Lattice parameter a across crystals of space group Pmmm that contain sulfur: search for a target value

I wanted to find which of 14 crystals of space group Pmmm that contain sulfur has a lattice parameter a of 4.4746 Å, within 0.0400 Å, calculating the lattice parameter a for one candidate at a time with PET-OMat-S in UPET 0.3.1.

The candidates and their known mean atomic mass are as follows.

```
candidate   mean atomic mass (u)
Ge4TeSe2S                     76
Pb6Te3SeS2                   147
Cd2Sn2TeS3                    86
Ge8Te7S                       94
Pb4SeS3                      125
CdSnS2                        74
Pb2TeS                       144
Pb4TeSe2S                    143
Sn4TeSe2S                     99
Sn8Te7S                      117
AgSbS2                        73
Ba2Hf2SO5                     74
ZnSnS2                        62
Ta2NbVS8                      64
```

Earlier results for crystals of space group Pmmm that contain sulfur show that those with a higher mean atomic mass mostly have a larger lattice parameter a. I use this to guide the choice. I started with Pb4SeS3 and obtained 4.2796 Å. Since the value falls short of the target, I took Pb4TeSe2S, whose mean atomic mass is higher at 143 u. The result was 4.4028 Å. The result is below the target. Next came Pb6Te3SeS2, with a higher mean atomic mass of 147 u, which gave 4.4544 Å. This is the crystal the search was meant to find, and no further candidates need checking.